### Selection among crystals that contain zinc by refractive index

Objective: identify which of 11 crystals that contain zinc has a refractive index of 1.89, within 0.05. The refractive index is calculated with PBEsol in VASP, one candidate at a time. For each candidate, minimum direct gap is already available from earlier calculations:

```
candidate          structure  minimum direct gap (eV)
ZnSiCS                  P3m1                     2.17
KZnF3       cubic perovskite                     5.45
Zn2Al3GaO8              R-3m                     3.55
ZnCdSi2O6                 R3                     3.13
Mg3ZnO4                 Pmmm                     3.42
Mg2ZnO3                 Pmmm                     2.57
MgZn2Te2Se             I-4m2                     1.35
Mg3ZnSeS3               Pmm2                     2.53
ZnGeSn2O6                 R3                     2.21
ZnF2                  P3_121                     3.74
HfZnO3                   R3c                     3.54
```

Guide for crystals that contain zinc: a larger minimum direct gap mostly means a lower refractive index, according to earlier results.

The first candidate is ZnGeSn2O6, with a refractive index of 2.48. Since the value exceeds the target, ZnF2 is chosen next for its larger minimum direct gap of 3.74 eV. Result: 1.49. Joining the last two results by a straight line gives a minimum direct gap of roughly 3.12 eV for the target. The closest candidate left is ZnCdSi2O6, with 3.13 eV. It gives 2.00. A straight line through the last two results places the target at a minimum direct gap of about 3.26 eV. Of the remaining candidates, Mg3ZnO4 is nearest, at 3.42 eV, and gives 1.90. This crystal is the one sought. The search is complete.